To find the biaxial strain in the (001) plane that gives HfTi5Sn4 (P4/m) a mean nearest-neighbour distance of 2.7647 Å within 0.0010 Å, I ran a series of MACE-MPA-0 calculations with MACE. I could run the calculations only at the following settings: -0.75, 0, +0.75 and +1.5 %.

The first run, at 0 %, gave 2.7582 Å.

It is known that stretching a crystal usually moves its atoms apart. Because the current value was too low, this pointed to +0.75 % as the next setting, and the run there gave 2.7644 Å.

This is within the tolerance, so the search ended there after two runs.